Calculations with RPBE in SIESTA are made one candidate at a time, to find which of 9 crystals that contain niobium has a density of 4.983 g/cm³, within 0.200 g/cm³.

The table below lists the mean atomic mass of each candidate, known beforehand.

```
candidate  structure  mean atomic mass (u)
ZrNbCl6        Fm-3m                    50
Sc2TaNbO8         P2                    41
NbPO5         P4/nmm                    29
Nb2WGe6         C222                    89
TiNbO4          Cmmm                    34
NbAlRu2      Heusler                    81
NbAl        I4_1/amd                    60
Nb7Co6          R-3m                    77
TaNbO4        P2_1/c                    56
```

Earlier results for crystals that contain niobium show that those with a higher mean atomic mass mostly have a higher density as well, which helps guide the choice. A calculation for NbPO5 opens the search and yields 3.693 g/cm³. To bring the value up, a crystal with a higher mean atomic mass is chosen: Sc2TaNbO8, at 41 u. It gives 5.598 g/cm³. By a linear estimate from the last two results, the target lies near a mean atomic mass of 37 u. The closest remaining candidate is TiNbO4, at 34 u, which yields 4.901 g/cm³. That matches the target of 4.983 g/cm³, so this crystal is the one sought.